At what biaxial strain in the (001) plane does the in-plane stress of ScTaPb2O6 (Pmm2) reach 5.64 GPa, within 0.60 GPa? Calculations with PBEsol in VASP 6.6.1 answer this. The available settings are -2, -1, +1 and +2 %. No others can be computed.

Start at −1 %. This gives −3.05 GPa. So far the result is too low. We know that more stretching needs more tensile stress. That points to +1 %, which gives 2.85 GPa. By a linear estimate, the target lies at about +1.9 %. The closest available setting is +2 %, and it gives 5.51 GPa. The target is 5.64 GPa, and this result lies within the tolerance. We stop here.